At which biaxial strain in the (001) plane does the band gap of K4AlCuF8 (C2/m) reach 1.239 eV, within 0.007 eV? We answer this with PBEsol calculations in Quantum ESPRESSO. The accessible settings are restricted to -3, -2, -1 and 0 %.

The first run, at -1 %, gives 1.201 eV. The result lies below the target. To find the direction, we calculate at 0 % and obtain 1.158 eV.

The last two results, joined by a straight line, meet the target near -1.9 %. At -2 %, the closest available setting, the value is 1.243 eV. This meets the target of 1.239 eV within tolerance, ending the search after three runs.

All runs described above are listed below in the order performed.

```
strain (%)  band gap (eV)
-1                  1.201
0                   1.158
-2                  1.243
```